Strain along [001] under uniaxial stress as a means of setting the mean nearest-neighbour distance of Na2O (antifluorite)

This page records a search for the strain along [001] under uniaxial stress that brings the mean nearest-neighbour distance of Na2O (antifluorite) to 2.3836 Å (tolerance 0.0008 Å), using PET-OMAD-S as implemented in UPET. The available settings are limited to -3, -2, -1 and 0 %.

At 0 %, the initial calculation yields 2.3991 Å.

The result up to this point is too high. Given that stretching a crystal usually moves its atoms apart, the setting -1 % is taken next, and it gives 2.3937 Å.

According to a straight line through the last two values, the target should be met at roughly -2.9 %. The run at -3 %, the nearest setting available, gives 2.3831 Å.

This agrees with the target of 2.3836 Å within the tolerance, and the search ends after three runs.

The following table gives all runs described above, in the order in which they were made.

<table>
<tr><th>strain (%)</th><th>mean nearest-neighbour distance (Å)</th></tr>
<tr><td>0</td><td>2.3991</td></tr>
<tr><td>-1</td><td>2.3937</td></tr>
<tr><td>-3</td><td>2.3831</td></tr>
</table>